# Screening films that contain caesium for a target ionisation energy

One candidate at a time, the ionisation energy of 14 films that contain caesium is calculated with HSE06@PBE in GPAW until one comes to 3.9 eV within 0.2 eV. Before the calculations, the structures were relaxed using PBE.

Below is the band gap of each candidate, taken from earlier calculations.

```
candidate        crystal structure                   film  band gap (eV)
CsRbF2(11-20)                 R-3m                  6.3 Å           5.81
Cs2O(11-20)                   R-3m                  4.2 Å           1.95
Cs3HBr2(11-20)               P-6m2                  4.9 Å           3.57
CsKTe3(110)                 Cmc2_1                 13.9 Å           1.25
CsBiF6(11-20)                  R-3                  8.2 Å           5.19
CsCSN(100)                       –  8 Å, S at the surface           4.98
CsPbBr3(100)                I4/mcm                  4.2 Å           2.76
CsRbPtCl6(110)               F-43m                 11.0 Å           3.32
Cs2SnI4Br2(101)             I4/mmm                 13.6 Å           1.40
CsKBr2(11-20)                 R-3m                  7.4 Å           4.62
Cs2HF(11-20)                  R-3m                  6.6 Å           3.09
CsCdBr3(10-10)            P6_3/mmc                 20.5 Å           4.06
CsKO(11-20)                      –  8 Å, K at the surface           1.71
Cs2BrCl(10-10)                R-3m                  5.9 Å           5.01
```

The choice is guided by earlier results for films that contain caesium: where the band gap is larger, the ionisation energy is mostly higher too.

The search starts with Cs3HBr2(11-20), which gives 4.6 eV. As the value is above the target, Cs2HF(11-20) is chosen next for its smaller band gap of 3.09 eV. It yields 3.8 eV. That matches the target of 3.9 eV within the tolerance, so this is the crystal looked for, found after two runs.